The question in this part is which of 11 crystals that contain phosphorus has a maximum zone-centre phonon frequency without LO shift of 699.5 cm⁻¹, within 30.0 cm⁻¹, where the maximum zone-centre phonon frequency without LO shift is calculated for one candidate at a time with SevenNet-l3i5+D3(BJ) in SevenNet.

The table below gives the mean nearest-neighbour distance for each candidate, taken from earlier calculations.

\begin{tabular}{lrr}
\hline
candidate & structure & mean nearest-neighbour distance (Å) \\
\hline
GaAlP2 & P3m1 & 2.3550 \\
Mg2PI & R3m & 2.5187 \\
TaNbP2 & Imm2 & 2.5085 \\
GaInAsP & Pmm2 & 2.4514 \\
Al2BiPO8 & P222 & 1.7350 \\
Al5As3P2 & R3m & 2.3905 \\
Al3In2P5 & R3m & 2.4009 \\
KPTeH2O3 & Cm & 1.5634 \\
Hf2PS2Cl & Pm & 2.5215 \\
B5SbAs2P2 & Imm2 & 2.0342 \\
In7As3P3N & Imm2 & 2.5067 \\
\hline
\end{tabular}

The choice of candidates was guided by earlier results for crystals that contain phosphorus, which show that those with a larger mean nearest-neighbour distance mostly have a lower maximum zone-centre phonon frequency without LO shift.

I started with Mg2PI, and its maximum zone-centre phonon frequency without LO shift comes out as 438.3 cm⁻¹.

Because the last result is too low, Al5As3P2 was taken next, as its mean nearest-neighbour distance of 2.3905 Å is smaller, and the calculation gives 440.4 cm⁻¹.

Since the result is too low, I chose a crystal with a smaller mean nearest-neighbour distance next, namely GaAlP2 (2.3550 Å), and it gives 421.6 cm⁻¹.

Against the rule of thumb, GaAlP2 moved the result further from the target, which shows that the mean nearest-neighbour distance alone does not decide the outcome, and the search goes on. Because the last result is too low, B5SbAs2P2 was taken next, as its mean nearest-neighbour distance of 2.0342 Å is smaller, and the calculation gives 714.5 cm⁻¹.

This is close enough to the target of 699.5 cm⁻¹, so this crystal is the one that was sought, found after four runs.